The aim was a transverse strain of 0.09 % for Ti2Nb2CN3 (Pmmm), with a tolerance of 0.02 %, reached by varying the strain along [010] under uniaxial stress. All runs were done in VASP 6.6.1 at the PBEsol level. Runs were available for -1, -0.5, +0.5 and +1 %, and only for these.

The search began at +1 %, which gave -0.15 %. -0.5 % was run next and gave 0.09 %. It lay on the side indicated by physics, since a crystal that is stretched in one direction usually shrinks across it and the value so far had been too low. Since this met the target within the tolerance, the search was complete after two runs.